Calculations in SIESTA 5.4.2 with RPBE are used here. They should find the biaxial strain in the (001) plane at which Ba8Sb4H2O (I4/mmm) reaches a minimum direct gap of 0.72 eV, within 0.02 eV. All structures come from an earlier relaxation with PBEsol. Only a limited set of settings is available. It consists of -2.4, -1.2, 0, +1.2 and +2.4 %.

First try: 0 %. This gives 0.91 eV. The result is too high. One run says nothing about direction. So +1.2 % is tried. The result is 0.99 eV. The linear estimate from the last two runs is -2.9 %. Nearest to that is -2.4 %, which gives 0.72 eV. Close enough. The target of 0.72 eV is reached, and the search ends after three runs.

All runs so far appear in the next table. They are given in the order in which they were made.

| strain (%) | minimum direct gap (eV) |
|---|---|
| 0 | 0.91 |
| 1.2 | 0.99 |
| -2.4 | 0.72 |